The target is a uniaxial stress of -1.2 GPa for ZrO2 (I4_1/amd), to within 0.1 GPa. Runs with PBE in SIESTA at different values of the strain along [001] under uniaxial stress are used to locate it. The available settings for this search are -1, -0.5, +0.5 and +1 %, so the answer has to be taken from these alone.

Starting at +0.5 %, we obtain 0.4 GPa.

Because more stretching needs more tensile stress, a result that is too high tells us which side of the range to try next. We therefore choose -1 % and obtain -1.2 GPa.

This is within the tolerance of the target, so the search ends here.